Here the task is to pick, out of 12 crystals of space group I-4m2 that contain oxygen, one whose longitudinal speed of sound is 6.50 km/s, within 0.08 km/s. Each candidate is run separately with MACE-MPA-0 in MACE.

The table lists the known mean atomic mass for each candidate.

```
candidate   mean atomic mass (u)
Na2LaNdO4                   49.1
HfSi2SnO8                   40.1
TaNbAl2O8                   38.0
SnSbO4                      50.7
HfNbGe2O8                   45.4
LaTaSi2O8                   42.0
TaAlO4                      45.3
Hf2SiSnO8                   52.6
TaNbB2O8                    35.3
TaNbGa2O8                   45.1
ZrHfTiSiO8                  39.5
ZrHfO4                      55.6
```

For crystals of space group I-4m2 that contain oxygen, earlier results suggest that a higher mean atomic mass usually comes with a lower longitudinal speed of sound, so the choice follows that trend.

First up is ZrHfTiSiO8, which gives 7.26 km/s.

With the last result too high, TaNbGa2O8 follows (mean atomic mass 45.1 u, which is higher), and it gives 6.92 km/s.

Drawing a straight line through the last two points, the target sits near a mean atomic mass of 52.0 u. The closest remaining candidate is Hf2SiSnO8 at 52.6 u, which gives 6.14 km/s.

The last two results, joined by a straight line, reach the target at a mean atomic mass of about 49.1 u. So next is Na2LaNdO4, with 49.1 u, giving 5.34 km/s.

That moved away from the target for Na2LaNdO4, so the rule based on mean atomic mass clearly has limits. To bring the value up, TaAlO4 is next, as its mean atomic mass is lower (45.3 u). The result is 6.53 km/s.

It falls within the tolerance, so the crystal has been found.